For Cd2SiSnP4 (I-4), I'm looking for the biaxial strain in the (110) plane that gives a strain normal to the plane of 0.92 % ± 0.20 %, using r2SCAN in the unnamed code. The settings we could run are -2.4, -1.2, +1.2 and +2.4 %. Nothing in between was computed.

Starting at -2.4 % gives 1.93 %.
A crystal that is stretched in a plane usually gets thinner across it. Given that the value is too high, +1.2 % is the sensible next setting, and it gives -0.84 %.
A linear estimate gives about -1.1 %. The closest available setting is -1.2 %, with 0.92 %.
This one is inside the tolerance, and the search ends with three runs.